The goal was to identify which of 11 crystals of space group P-31m has a Debye temperature of 516 K to within 20 K. For this purpose, the Debye temperature was calculated with MACE-MPA-0 in MACE, one candidate after another. For each candidate, the mean nearest-neighbour distance obtained in earlier calculations is given in the table below.

```
candidate	mean nearest-neighbour distance (Å)
Mo2N	2.105
Cr2N	1.921
PbSb2O6	2.088
Zr10SiSb6As	2.841
W2N	2.122
MgNi5Te6	2.688
MnP2O6	1.783
AlIn5Ag6O12	2.100
Mn2N	1.942
Ti2CrMo3N6	2.123
NiAuSn2	2.690
```

Earlier results for crystals of space group P-31m show that those with a larger mean nearest-neighbour distance mostly have a lower Debye temperature, and this trend guided the choice among the candidates.

The search started with Cr2N, whose Debye temperature comes out as 630 K. This is above the target, so we turned to a crystal with a larger mean nearest-neighbour distance, namely W2N (2.122 Å), which gives 329 K. A straight line through the last two results puts the target at a mean nearest-neighbour distance of about 1.997 Å. Of the candidates left, Mn2N comes nearest, with 1.942 Å. It gives 524 K. This crystal is therefore the one sought, and the search ended after three runs.